# Crystals that contain gallium: a search on shear modulus

We look for a crystal among 11 crystals that contain gallium with a shear modulus of 67 GPa. A deviation of up to 3 GPa is accepted. Each candidate is calculated separately with UPET at the PET-OMAD-S level.

For each candidate, the formation energy is known from earlier calculations. The table lists these values.

| candidate | formation energy (eV/atom) |
|---|---|
| Al3Ga3Sb5As (P3m1) | -0.138 |
| CaAl2GaAs (P3m1) | -0.412 |
| Al4Ga2As3N3 (P3m1) | -0.404 |
| AlGa2BN4 (Cm) | -0.788 |
| GaInSb2 (I-42d) | -0.095 |
| Sc5GaP6 (P4/mmm) | -1.257 |
| Sc4GaInN6 (C2/m) | -1.352 |
| AlGa2N3 (P3m1) | -0.902 |
| GaIn2AsP2 (I-4m2) | -0.236 |
| GaIn4Sb5 (I-4m2) | -0.077 |
| GaPt (P2_13) | -0.653 |

Earlier results for crystals that contain gallium show a trend. Those with a higher formation energy mostly have a lower shear modulus. We use this to guide the choice. First up is GaInSb2, with a shear modulus of 22 GPa. Since the value is too low, we look for a lower formation energy. GaPt has -0.653 eV/atom. It gives 54 GPa. A linear estimate from the last two points suggests a formation energy near -0.880 eV/atom. The closest remaining crystal is AlGa2N3, at -0.902 eV/atom. The result is 104 GPa. A straight line through the last two results puts the target at a formation energy of about -0.718 eV/atom. Of the remaining candidates, AlGa2BN4 comes nearest (-0.788 eV/atom). It gives 66 GPa. This crystal meets the target of 67 GPa within the tolerance. We stop here, after four runs.